Among 14 crystals of space group R3m that contain gallium, the search looks for one with an elastic constant C12 of 25.3 GPa (within 4.0 GPa). Each candidate is calculated separately with PET-MAD-S 1.6 in UPET 0.3.1.

For each candidate, the formation energy is already known from previous calculations. These values are listed below.

```
candidate    formation energy (eV/atom)
VGaC2                              0.26
GaIn4As3P2                        -0.38
Al3GaInAs5                        -0.52
GaB4N5                            -0.94
Al3GaInSb5                        -0.24
GaIn4Sb2As3                       -0.28
Al2Ga3SbAs4                       -0.42
K2Mg3Ga3                           0.14
AlGa4As3N2                        -0.30
Al3GaInP5                         -0.60
Ga4CdSb4Se                        -0.33
Ga4InAsP4                         -0.45
K2Ga3Cd3                           0.10
Al3GaInN5                         -1.06
```

Within crystals of space group R3m that contain gallium, previous results show an opposite trend between the two properties: as the formation energy increases, the elastic constant C12 mostly decreases. The next candidate is chosen with this in mind.

Al3GaInSb5 is calculated first, with a result of 31.3 GPa. The last result is too high, so a crystal with a higher formation energy is next: K2Ga3Cd3, whose formation energy is 0.10 eV/atom. It gives 25.7 GPa. This crystal meets the target of 25.3 GPa, which ends the search.